Calculations with r2SCAN, run in GPAW 26.7.0, were set up to find the biaxial strain in the (001) plane at which the minimum direct gap of ZnSe (zinc blende) reached 1.616 eV, give or take 0.020 eV. Only a fixed set of settings was available for the simulations: 0, +1.2, +2.4 and +3.6 %.

The first run, at 0 %, gave 1.911 eV.

An extreme setting opened the search and produced a value above the target. The next step therefore went the only way left, to +1.2 %, where the result was 1.804 eV.

A straight line through the last two runs reached the target at about +3.3 %. The nearest available setting was +3.6 %, which gave 1.607 eV.

The value was within the tolerance of the target, which ended the search after three runs.